## Which strain along [100] under uniaxial stress gives Ge4TeSe2S (Pm) the wanted volume per atom

The volume per atom of Ge4TeSe2S (Pm) is to be brought to 24.260 Å³ (tolerance 0.020 Å³) by varying the strain along [100] under uniaxial stress. Each run uses r2SCAN+rVV10 in VASP. Runs can be set up at -1.5, -0.75, 0, +0.75 and +1.5 %. Intermediate settings are not possible.

First run at +1.5 %: 24.459 Å³.

So far the value is too high. The next run uses 0 %, chosen because stretching a crystal usually gives it more volume. It gives 24.297 Å³.

Not yet far enough. Continuing in the same direction to -0.75 % gives 24.214 Å³.

-0.75 % and 0 % are adjacent settings. The target 24.260 Å³ lies between their results, but neither is within tolerance. Closest: 0 %, with 24.297 Å³. Linear interpolation between the two reaches the target at about -0.33 %.

All runs described above are listed below in the order they were made.

```
strain (%),volume per atom (Å³)
1.5,24.459
0,24.297
-0.75,24.214
```